For 11 crystals of space group Amm2, the task is to find one whose density equals 10.159 g/cm³ within 0.200 g/cm³, by calculating the density of single candidates in SevenNet with SevenNet-l3i5.

Known values of the mean atomic mass for all candidates are given in the following table.

| candidate | mean atomic mass (u) |
|---|---|
| Co4NiRu3 | 74.70 |
| Ti2NiPd3Ge3 | 76.84 |
| V2CrRh5 | 83.55 |
| MgZnGe4O10 | 33.76 |
| TiCoSi4 | 36.52 |
| Mg14SiAs | 27.70 |
| Ba3ZrRuSnO9 | 57.80 |
| ZrHf2Pb3O9 | 80.92 |
| Fe3Co5 | 57.78 |
| AlWSeS3 | 64.33 |
| ReMoTeO9 | 46.15 |

In earlier results for crystals of space group Amm2, the mean atomic mass and the density mostly rise together: a higher mean atomic mass goes with a higher density. This trend is used in selecting the next candidate. A first calculation for ZrHf2Pb3O9 gave a density of 9.083 g/cm³. As the last result is too low, V2CrRh5, with a higher mean atomic mass (83.55 u), was calculated next and gave 10.143 g/cm³. The target of 10.159 g/cm³ is thereby met within the tolerance, and this crystal is identified as the one sought.